A search was made for the number of layers that brought the minimum direct gap of MoTe2 (P6_3/mmc) to 1.078 eV, within 0.004 eV, using calculations with rev-vdW-DF2 in VASP 6.6.1. Runs were possible only at the following settings: 1, 2, 3 and 4 layers.

A first calculation was carried out at 3 layers and gave 1.062 eV. This was lower than the target. A single result did not show in which direction to move, so the calculation was repeated at 2 layers, which gave 1.081 eV. The value was within the tolerance, so the search concluded after two runs.